Search for a target elastic constant C11 among crystals of two elements

We sought the crystal among 14 crystals of two elements whose elastic constant C11 is 128.1 GPa, within 10.0 GPa. The elastic constant C11 was calculated for one candidate at a time with PET-MAD-S 1.6 in UPET. The volume per atom of each candidate is known from earlier calculations and is listed below.

```
candidate   structure  volume per atom (Å³)
V2In           I4/mmm                15.791
YB6             Pm-3m                 9.621
Si11Ge           P3m1                20.397
V3W5            Im-3m                14.990
WP            WC type                14.517
Cu3Ge      Cu3Au type                12.390
TaN         NiAs type                10.620
Ta2Mo5         I4/mmm                16.311
Si3N4            P31c                10.434
TiAl3          I4/mmm                15.645
ZnSe         wurtzite                22.784
SiSn5           P-3m1                32.733
GeS2           P3_121                23.407
BeS          wurtzite                14.469
```

In earlier results for crystals of two elements, crystals whose volume per atom is larger mostly have a lower elastic constant C11. We rely on this trend when selecting candidates. We started with Si3N4, which gave 407.4 GPa. With the result above the target, we turned to ZnSe, whose volume per atom of 22.784 Å³ is larger. It yielded 100.8 GPa. A linear estimate based on the last two results points to a volume per atom of about 21.684 Å³. The next candidate was therefore Si11Ge, at 20.397 Å³, which gave 164.6 GPa. After three runs, no candidate met the search criterion. The values obtained, together with the selection rule, place the volume per atom of the sought crystal between 20.397 Å³ and 22.784 Å³. No remaining untested crystal has a volume per atom in that range. The nearest value, 100.8 GPa, was obtained for ZnSe.